Our goal here is a lattice parameter b of 4.344 Å for Sc2GaN3 (Immm), within 0.006 Å. We vary the pressure and calculate each setting with PBEsol in CP2K 2026.2. The settings we can actually compute are 0, 5, 10 and 20 GPa, and that is the full list.

Our first try is at 0 GPa, and it comes out at 4.469 Å. Right now we are too high. Here the physics helps: pressure usually shortens the lattice parameters. That points us to 10 GPa, which gives 4.398 Å.

If we draw a straight line through the last two points, it reaches the target near 17.6 GPa. We run the closest available setting, 20 GPa, and get 4.340 Å. We are within the tolerance now, so we can stop. In total it takes three runs.